Which of the crystals of space group Cm has the wanted volume per atom

We look for a crystal among 13 crystals of space group Cm with a volume per atom of 9.03 Å³. A deviation of up to 0.50 Å³ is accepted. Each candidate is calculated separately with tblite at the GFN1-xTB level. Known values of mean atomic mass for the candidates:

\begin{tabular}{lr}
\hline
candidate & mean atomic mass (u) \\
\hline
AlIn4As2P3 & 72.90 \\
AlGa7SbP7 & 53.35 \\
Si5Ge5PbC & 60.23 \\
ScGa4InN6 & 43.56 \\
Al5GaP6 & 32.54 \\
Si2Ge4SnPb & 84.07 \\
SiGe4Sn3 & 84.34 \\
Si5SnC4 & 30.72 \\
Ga3InAsP3 & 61.48 \\
ScB7N8 & 14.54 \\
Al6As5P & 47.29 \\
AlGa2InP4 & 50.64 \\
Nb5TeSeS2 & 81.69 \\
\hline
\end{tabular}

We pick candidates using earlier results for crystals of space group Cm. In that group, mean atomic masses and volumes per atom mostly rise together.

Candidate 1 is Si5SnC4. It gives 13.47 Å³. The result is above the target. The next candidate should have a lower mean atomic mass. We take ScB7N8, whose mean atomic mass is 14.54 u, and get 9.07 Å³. This crystal meets the target of 9.03 Å³ within the tolerance. We stop here, after two runs.